For Sr2ZrTiO6 (P4/mmm), we seek the pressure at which the band gap comes to 2.290 eV within 0.005 eV, using r2SCAN calculations in the unnamed code. Calculations are available only at 0, 2, 4 and 6 GPa, so the answer must be chosen from these settings.

The first run, at 0 GPa, gives 2.256 eV. A value below the target at the extreme first setting leaves only the settings on one side. Of these, 4 GPa comes next and yields 2.324 eV.

A linear estimate from the last two results puts the target at about 2.0 GPa, so the run is made at 2 GPa, the closest setting available, and gives 2.291 eV. The target of 2.290 eV is thereby reached within the tolerance, after three runs in total.